### Searching crystals that contain aluminium for a target effective electron mass

Which of 12 crystals that contain aluminium has an effective electron mass of 0.422 mₑ, within 0.050 mₑ? The effective electron mass is calculated with PBEsol in GPAW, one candidate at a time. From earlier calculations, the minimum direct gap of every candidate is already known.

| candidate | structure | minimum direct gap (eV) |
|---|---|---|
| LaLu2AlO6 | I4/m | 2.267 |
| AlGa3Ag4Te8 | C2 | 0.427 |
| Al5GaSb3As3 | Pm | 0.524 |
| Al3BiO6 | R3 | 2.720 |
| MgAl2O4 | spinel | 5.231 |
| Al4GaInAs6 | C222 | 1.141 |
| Sr2TaAlS6 | C2/m | 0.633 |
| Al2In3As5 | Imm2 | 0.365 |
| ScAlO3 | C2/m | 4.401 |
| RbKAl2H8 | Cmmm | 2.324 |
| ZrAl2PbO6 | R32 | 2.731 |
| Al3InCd2O8 | Cm | 1.262 |

Among crystals that contain aluminium, a larger minimum direct gap mostly goes with a larger effective electron mass, according to earlier results. The choice of candidate follows this. The first candidate is Al2In3As5, and its effective electron mass comes out as 0.034 mₑ. That lies below the target. Choosing a larger minimum direct gap leads to LaLu2AlO6, at 2.267 eV, which gives 0.336 mₑ. By a straight line through the last two results, the target lies at a minimum direct gap of roughly 2.809 eV. Next is ZrAl2PbO6 (2.731 eV), with a result of 1.285 mₑ. Linear estimate from the last two results: a minimum direct gap of about 2.309 eV. The closest remaining candidate is RbKAl2H8, at 2.324 eV, giving 0.394 mₑ. This crystal is the one that was looked for, so the search ends here.